A search over the pressure for a wanted lattice parameter a of S (P3_221)

At which pressure does the lattice parameter a of S (P3_221) reach 4.32 Å, within 0.02 Å? This is answered by calculations with PBE+D3(BJ) in ABINIT. Calculations are available only at the following settings: 0, 1.5, 3 and 4.5 GPa.

Starting at 1.5 GPa, the result is 4.08 Å. Because pressure usually shortens the lattice parameters, a result that is too low tells us which side to search next. The protocol takes 0 GPa and obtains 4.32 Å. With this the target of 4.32 Å is met within the tolerance, and the search is complete.